This page records a search among 12 crystals of space group Cm for a band gap of 1.91 eV (tolerance 0.09 eV). Calculations were done one by one with TASK in GPAW 26.7.0. All structures come from an earlier relaxation with PBEsol. Known mean atomic mass of the candidates:

| candidate | mean atomic mass (u) |
|---|---|
| ScAlGaInO6 | 35 |
| Zn4TeS3 | 61 |
| MgZnCd2Te4 | 103 |
| Mg2ZnHgTe4 | 103 |
| ZnPbS2 | 84 |
| Mg2ZnHgSe4 | 79 |
| Ga4SbAsP2 | 67 |
| Cu2HgSiTe3S | 96 |
| Mg2ZnHgS4 | 55 |
| Al3GaP4 | 34 |
| Au2HgSiTe3S | 130 |
| ZnCd3Te4 | 114 |

In earlier results for crystals of space group Cm, the band gap is mostly smaller when the mean atomic mass is higher. This trend guides the choice. I started with Mg2ZnHgSe4, which gives 2.25 eV. Since the result is above the target, I picked ZnPbS2, with a higher mean atomic mass of 84 u. Its result is 1.96 eV. That is close enough to 1.91 eV, so the search ends with this crystal.